Question: at which biaxial strain in the (110) plane does the mean nearest-neighbour distance of KTaO3 (cubic perovskite) reach 2.159 Å, within 0.001 Å? Calculations with HSE06 in VASP 6.6.1 are used to answer it. Runs are possible only at the following settings: -2, -1, 0, +1 and +2 %.

A first calculation at -2 % gives 2.129 Å. With the result too low, the search turns to the side indicated by physics: stretching a crystal usually moves its atoms apart. Accordingly, 0 % is run next and returns 2.159 Å. This is within the tolerance of the target, and the search stops after two runs.